This section reports on a search for the pressure at which CaC2 (I4/mmm) attains a minimum direct gap of 3.55 eV, with a tolerance of 0.02 eV. All runs use HSE06 in Quantum ESPRESSO. The geometries were not relaxed in the present calculations. They had been relaxed earlier with PBEsol. Runs are possible at 0, 2, 4, 6 and 8 GPa and at no other settings.

The initial run was made at 0 GPa and produced 3.64 eV.

The first run used the setting at one end of the range, and its value came out too high. That leaves only the settings on one side, so 2 GPa is tried next. It gives 3.55 eV. The search is therefore complete, having required two runs in total.